At what share of S replaced by Se does CuAg2C3S3N3 (Cm) reach a mean nearest-neighbour distance of 1.5423 Å, within 0.0020 Å? To find out, I run calculations with PBEsol in the unnamed plane-wave code. Runs are possible only at the following settings: 0, 33.3, 66.7 and 100 %.

First run: at 100 %, the value is 1.5545 Å. The value from the first run, taken at an end of the range, was too high. The settings left to try all lie on the same side of it. Of these, 33.3 % is next, with a result of 1.5265 Å.

From the last two runs, a linear estimate gives 71 %. The closest setting available is 66.7 %, and it gives 1.5409 Å. This lies within the tolerance of the target, so the search ends here.